Which biaxial strain in its plane gives WMoTe2S2 (single layer) the minimum direct gap we want

The question here is at which biaxial strain in its plane the minimum direct gap of WMoTe2S2 (single layer) reaches 1.05 eV, within 0.02 eV. We answer it with LDA calculations in Quantum ESPRESSO. We relaxed the structures with r2SCAN first and then ran the calculations on them. Runs can only be done at the following settings: 0, +1, +2 and +3 %.

The first run, at 0 %, gives 1.25 eV.

The first run already used the setting at one end of the range, and the result came out too high. That leaves only the settings on one side, so the next run uses +1 %, which gives 1.14 eV.

A linear estimate based on the last two runs lands at about +1.8 %. The run at the nearest setting, +2 %, gives 1.05 eV.

This is close enough to the target of 1.05 eV, which ends the search after three runs.